Finding a target longitudinal speed of sound among crystals that contain gold

Which of 11 crystals that contain gold has a longitudinal speed of sound of 3.41 km/s, within 0.08 km/s? The longitudinal speed of sound is calculated for one candidate at a time, with MACE-MPA-0 in MACE.

We start from earlier calculations. They give the following mean nearest-neighbour distance for the candidates.

```
candidate,mean nearest-neighbour distance (Å)
Cs2AuAsI6 (P4/mmm),3.1468
LiAuGe (P6_3/mmc),2.7030
Al2AgAu (Pm),2.6421
InAuS2 (R-3m),2.3899
ErCoAuB2 (I-4m2),2.1954
Ga2CuAuO4 (P-6m2),1.9837
SrLi3AuSb2 (R3m),2.8394
ScMnAu4 (C2/m),2.8369
AlGaAu (half-Heusler),2.6469
Au2GeO2 (C2/c),2.0391
BaYAu2O5 (P4/mmm),2.2486
```

The choice is guided by earlier results. In crystals that contain gold, a larger mean nearest-neighbour distance mostly comes with a lower longitudinal speed of sound. First up: ScMnAu4, with a longitudinal speed of sound of 3.65 km/s. The value is above the target. Next is SrLi3AuSb2, with a larger mean nearest-neighbour distance of 2.8394 Å. It gives 3.40 km/s. This is within the tolerance. It is the crystal we were looking for.